**Finding the biaxial strain in the (010) plane at which Si9Ge7 (Pm) reaches a chosen in-plane stress**

For Si9Ge7 (Pm), the question is what biaxial strain in the (010) plane gives an in-plane stress of 3.7 GPa, within 0.4 GPa. Runs at different settings were calculated in UPET with PET-OMat-S. No settings other than -2.4, -1.2, +1.2 and +2.4 % can be used in the calculations.

The value at +1.2 %, the first setting tried, is 2.0 GPa. Because more stretching needs more tensile stress, and the value at this point is too low, it makes sense to move to +2.4 %. This run gave 3.8 GPa. With this value inside the tolerance, the search is finished. Interpolation between the runs gives about +2.33 % as the setting for exactly 3.7 GPa.